The bulk modulus of HgTe (zinc blende) as a function of share of Te replaced by S

This section locates, by PBEsol calculations in VASP, the share of Te replaced by S for which the bulk modulus of HgTe (zinc blende) equals 45 GPa within 1 GPa. Calculations are available only at 0, 25, 50, 75 and 100 %.

At 0 %, the first calculation yields 42 GPa. Because the first run, at the end of the range, produced a value below the target, the search continued on the only side left. The run at 25 % gave 45 GPa. This value falls within the tolerance, and no further runs are needed.